# Screening crystals of space group I-43m for a target density

Among 15 crystals of space group I-43m, we seek one with a density of 2.082 g/cm³ (within 0.300 g/cm³). Candidates are calculated singly, with PBE in the unnamed code, until one meets this. The mean atomic mass is already known for every candidate and is listed in the table below.

| candidate | mean atomic mass (u) |
|---|---|
| Na7H | 20.24 |
| B3As5 | 50.88 |
| Ge4P | 64.30 |
| CaO | 28.04 |
| LaPd3P | 97.83 |
| Rb4O | 71.57 |
| ZnO | 40.69 |
| Zr4Si3 | 64.16 |
| CdS | 72.23 |
| ZnS | 48.72 |
| Hf4C3 | 107.14 |
| BAs | 42.87 |
| Y3ScRu4 | 89.49 |
| Mg7O | 23.27 |
| CdSe | 95.69 |

The choice is guided by earlier results for crystals of space group I-43m, in which those with a higher mean atomic mass mostly have a higher density as well.

We start with ZnS. Its density is 3.155 g/cm³.

Since the value exceeds the target, the next candidate should have a lower mean atomic mass. This is ZnO, at 40.69 u, which yields 4.385 g/cm³.

Contrary to the rule of thumb, ZnO takes us further from the target. Clearly mean atomic mass is not the only factor, and we continue. As the result lies above the target, the next choice is Mg7O, with a lower mean atomic mass of 23.27 u. It gives 1.655 g/cm³.

Assuming a straight line through the last two results gives an estimated mean atomic mass of 25.99 u. Of the candidates still open, CaO, with 28.04 u, is closest. It gives 2.051 g/cm³.

This crystal meets the requirement, and the search is complete.